We search 9 films with (11-20) faces for one with an ionisation energy of 3.94 eV to within 0.09 eV, running LDA calculations in SIESTA one candidate at a time. The crystal structures were relaxed beforehand with HSE06. Here is the band gap of each candidate, as found in earlier calculations.

| candidate | crystal structure | film | band gap (eV) |
|---|---|---|---|
| Mg3N2(11-20) | R-3c | 10.8 Å | 0.66 |
| ZnInAsTe(11-20) | R3m | 6.4 Å | 0.79 |
| BaMg2As2(11-20) | P-3m1 | 13.4 Å | 1.27 |
| CuScO2(11-20) | R-3m | 9.6 Å | 2.41 |
| ZnHgS2(11-20) | R3m | 4.0 Å | 2.20 |
| MgSnPbSe3(11-20) | P3m1 | 4.1 Å | 1.78 |
| RbGaSbH(11-20) | P3m1 | 10.9 Å | 1.41 |
| ZnInAsSe(11-20) | R3m | 8.3 Å | 1.33 |
| Zn2Cd2SeS3(11-20) | R3m | 4.0 Å | 2.51 |

In earlier results for films with (11-20) faces, band gap and ionisation energy mostly rise together: a larger band gap tends to mean a higher ionisation energy. First up is CuScO2(11-20). Its ionisation energy is 4.74 eV. Since the result is above the target, we pick a crystal with a smaller band gap, namely MgSnPbSe3(11-20) (1.78 eV). It gives 5.13 eV. With MgSnPbSe3(11-20), the result went the wrong way, so the band gap clearly is not the whole story. We keep searching. We need to come down, so we try a smaller band gap: BaMg2As2(11-20) at 1.27 eV, which gives 3.94 eV. This is close enough, so the search ends with this crystal after three runs.